# A target band gap among crystals of three elements

Which of 12 crystals of three elements has a band gap of 5.12 eV, within 0.20 eV? Candidates are calculated one at a time, using PBE0@PBE in GPAW. The structures were relaxed beforehand with PBE.

For every candidate, the mean atomic mass is already known:

```
candidate         structure  mean atomic mass (u)
Li3AsO4                Pnma                    20
NaTaO3                  R-3                    50
TaInO4                 Cmmm                    60
CaCd2As2              P-3m1                    83
HfGeO4                I-4m2                    53
HfSi5Ge6                 Cm                    63
CaHI               P6_3/mmc                    56
CsReS4             I4_1/amd                    75
LaClO                P4/nmm                    63
Ga3In2P5               Imm2                    59
RbSnBr3    cubic perovskite                    89
SrSnSe2               Fd-3m                    91
```

Earlier results cover crystals of three elements. In these, the band gap is mostly smaller where the mean atomic mass is higher. The search uses this as a guide. The opening candidate, RbSnBr3, yields 1.60 eV. This undershoots. The search turns to Ga3In2P5, whose mean atomic mass is lower at 59 u. The result is 2.28 eV. Too low. Li3AsO4, with a lower mean atomic mass of 20 u, comes next. It yields 6.83 eV. The value lies above the target. A candidate with a higher mean atomic mass is needed. NaTaO3, at 50 u, gives 7.22 eV. The rule of thumb fails for NaTaO3. The result moved away from the target. The mean atomic mass is only a partial guide. Since the result is above the target, a crystal with a higher mean atomic mass is chosen next. This is CaHI, whose mean atomic mass is 56 u, and it gives 4.38 eV. A straight line through the last two results points to a mean atomic mass of roughly 54 u. Among those left, HfGeO4 is nearest with 53 u. Its result is 5.12 eV. This is the crystal that was looked for. The search took six runs.